We look for a formation energy of -0.5412 eV/atom, within 0.0200 eV/atom, among 9 crystals that contain gallium. Each candidate is calculated separately. The method is PET-OMAD-S, the program UPET.

Each candidate's mean atomic mass is known in advance. It is listed below.

| candidate | mean atomic mass (u) |
|---|---|
| GaInTeSe (Ima2) | 97.8 |
| Li2GaPd (F-43m) | 47.5 |
| Ga2In2AsN3 (R3m) | 60.8 |
| Ga2In4Sb5N (P3m1) | 101.8 |
| Al2GaInN4 (Aem2) | 36.8 |
| Ga2In3Sb4P (R3m) | 100.2 |
| Sc2ZnGa (P4/mmm) | 56.3 |
| Al3GaAs2P2 (P-1) | 45.3 |
| VGaGeC (R3m) | 51.3 |

We choose the next candidate with a rule from earlier results. For crystals that contain gallium, the formation energy is mostly higher when the mean atomic mass is higher.

The search begins with Ga2In3Sb4P, which gives -0.0956 eV/atom.

This is too high. So we pick a crystal with a lower mean atomic mass: Ga2In2AsN3, with 60.8 u. It gives -0.1066 eV/atom.

This lies above the target. So we move to a lower mean atomic mass. Al2GaInN4 has 36.8 u and gives -0.8583 eV/atom.

Linear estimate puts the mean atomic mass at about 46.9 u, so Li2GaPd (47.5 u) is next. It gives -0.5374 eV/atom.

It is within the tolerance, so the search ends with this crystal.